Selecting from films with (11-20) faces that contain antimony by electron affinity

The question was which of 11 films with (11-20) faces that contain antimony had an electron affinity of 3.79 eV, within 0.02 eV. The electron affinity was calculated for one candidate at a time with PBEsol in GPAW 26.7.0. Relaxation of the crystal structures had been carried out beforehand with PBE.

Earlier calculations had provided the band gap for every candidate. These values are given in the following table.

```
candidate          crystal structure    film  band gap (eV)
AlGaBiSb(11-20)                  R3m   4.5 Å            1.0
GaInSbP(11-20)                   R3m   8.6 Å            0.9
AlGa2SbP2(11-20)                P3m1   4.1 Å            1.7
Ga2SbAs(11-20)                  P3m1  10.6 Å            0.7
Ga2SbP(11-20)                   P3m1   8.3 Å            1.1
GaInSb2(11-20)                  P3m1   4.5 Å            1.3
SrCaCu2Sb2(11-20)              P-3m1   9.0 Å            0.4
InAuSb2(11-20)                   R3m   6.8 Å            0.2
GaIn2SbP2(11-20)                P3m1   4.3 Å            1.6
Ga3Sb2As(11-20)                 P3m1   6.4 Å            0.2
GaAlSb2(11-20)                  P3m1   8.8 Å            0.9
```

Among films with (11-20) faces that contain antimony, earlier results had shown that a larger band gap was mostly accompanied by a smaller electron affinity. I used this to choose the next candidate. The search began with AlGa2SbP2(11-20), which gave 3.75 eV. To bring the value up, the search moved to a smaller band gap: GaIn2SbP2(11-20), with 1.6 eV, gave 3.60 eV. The result for GaIn2SbP2(11-20) moved away from the target, against the rule of thumb, which showed that the band gap was not all that mattered. The search was continued. Since the result was too low, the next candidate was chosen with a smaller band gap. This was GaInSb2(11-20) (1.3 eV), which gave 3.78 eV. This was the crystal that had been sought, and the search ended there.